Selecting from crystals that contain magnesium by transverse speed of sound

Which of the 12 crystals that contain magnesium reaches a transverse speed of sound of 2.879 km/s, within 0.080 km/s, follows from calculations with MACE-MPA-0 in MACE, run for one candidate at a time. The following table lists the mean atomic mass of each candidate, which is already known.

| candidate | mean atomic mass (u) |
|---|---|
| MgZn4O5 (P6_3mc) | 37 |
| MgNi5Te6 (P-31m) | 90 |
| Mg3ZnO4 (Pm-3m) | 25 |
| MgZnCd2Hg2Te6 (C2) | 123 |
| MgZrN2 (P3m1) | 36 |
| MgGeN2 (R3m) | 31 |
| MgZnCd2S3O (Pm) | 53 |
| Mg2Zn2SiGeS8 (C2/m) | 38 |
| BaLi2MgAsPO8 (P3) | 29 |
| Mg2GeO4 (P-3m1) | 26 |
| MgCdS2O8 (Amm2) | 27 |
| MgZnGeO4 (I2_12_12_1) | 32 |

The search relies on a trend from earlier results for crystals that contain magnesium: where the mean atomic mass is higher, the transverse speed of sound is mostly lower.

Starting with MgNi5Te6, the search obtains 1.863 km/s.

The result falls short of the target. The search moves to a lower mean atomic mass and takes Mg2Zn2SiGeS8 (38 u), which gives 2.683 km/s.

By a linear estimate, the target corresponds to a mean atomic mass of about 26 u. Of the candidates left, Mg2GeO4 with 26 u comes closest and returns 3.847 km/s.

A straight line through the last two results reaches the target at a mean atomic mass near 36 u. Nearest among those left is MgZrN2 (36 u), with a result of 3.791 km/s.

Since the value lies above the target, the search picks MgZn4O5, whose mean atomic mass of 37 u is higher. It gives 2.905 km/s.

With this match, the search concludes after five runs.